Which of 15 crystals of four elements has a volume per atom of 13.99 Å³, to within 0.40 Å³? Each candidate is calculated in turn with PBE+U in VASP 6.6.1.

The mean atomic mass of each candidate is already known and is listed below.

| candidate | structure | mean atomic mass (u) |
|---|---|---|
| RbV2SbO7 | P2/c | 38 |
| Li2TiMnF8 | I-4 | 22 |
| LiCoAgF4 | P2 | 36 |
| Li6Mn2GeF18 | P321 | 21 |
| Eu4DyInTl2 | I4/mcm | 162 |
| FeSnP2O8 | P2_1/m | 30 |
| Sr3FeO4F | I4/mcm | 45 |
| LiVGeO4 | Cmcm | 28 |
| CsMnSnO4 | Pna2_1 | 53 |
| Mn2CoReO6 | P-1 | 45 |
| RbCrTlF6 | Imma | 51 |
| Sr2MnZn2F10 | C2/m | 37 |
| Sr5V2SbO10 | Cm | 46 |
| Hf2MnTlF11 | C2/m | 55 |
| SrTi2V2O9 | P1 | 31 |

The choice is guided by earlier results for crystals of four elements: in these, the volume per atom is mostly larger where the mean atomic mass is higher.

The first candidate is Li6Mn2GeF18, with a volume per atom of 10.94 Å³. Too low, so RbV2SbO7 is chosen next for its higher mean atomic mass of 38 u. Its result is 14.33 Å³. This is the crystal being sought, so the search ends here.